## Setting the volume per atom of ZnAu (CsCl type) by variation of pressure

For ZnAu (CsCl type), the pressure is sought at which the volume per atom equals 13.72 Å³ to within 0.08 Å³. The volume per atom is calculated with PBEsol using Quantum ESPRESSO. No settings other than 0, 5, 10 and 20 GPa could be computed in this series.

Starting at 0 GPa, the calculation yielded 15.25 Å³. Since the value so far is too high and pressure lowers the volume per atom, the search continued with 10 GPa. This run gave 14.38 Å³. According to a linear estimate based on the last two runs, the target lies at about 17.6 GPa. The nearest possible setting is 20 GPa, and it gave 13.74 Å³. The result agrees with the target of 13.72 Å³ within the tolerance, so no further runs are needed. The search took three runs.